The target is a lattice parameter b of 7.80 Å, within 0.10 Å. The candidates are 8 crystals of space group Ima2 that contain nitrogen. They are calculated one after the other with PBE in VASP. The mean atomic mass is known for every candidate. It is given below:

```
candidate  mean atomic mass (u)
ZnGeN2                    41.51
MgSiN2                    20.10
Nb2WCN2                   68.28
GeSnN2                    54.84
GaAlN2                    31.18
Ta2NbCN2                  82.47
YAlN2                     35.98
B2PN                      16.65
```

Earlier results for crystals of space group Ima2 that contain nitrogen show that a higher mean atomic mass mostly goes with a larger lattice parameter b. This guides the choice among these candidates.

1. The first candidate is MgSiN2. Its lattice parameter b comes out at 7.11 Å.
2. Too low. Next comes GaAlN2, whose mean atomic mass is higher at 31.18 u. Its result is 6.33 Å.
3. The result for GaAlN2 moved away from the target, against the rule of thumb. So the mean atomic mass is not all that counts. The search continues. Since the result is too low, the next choice is GeSnN2, with a higher mean atomic mass of 54.84 u. The calculation gives 7.81 Å.

The result matches the target within the tolerance. The search ends with this crystal after three runs.